The aim is to find the pressure at which the volume per atom of PdPb2 (I4/mcm) reaches 22.60 Å³, within 0.03 Å³. This is determined with PBEsol calculations in Quantum ESPRESSO 7.5. Runs are available at 0, 0.5, 1 and 2 GPa and at no intermediate or further settings.

At 0 GPa, the first calculation gives 22.87 Å³.

The result so far is too high. Since pressure lowers the volume per atom, the next run used 1 GPa, which gave 22.60 Å³.

The target is reached at 1 GPa, where the value is 22.60 Å³.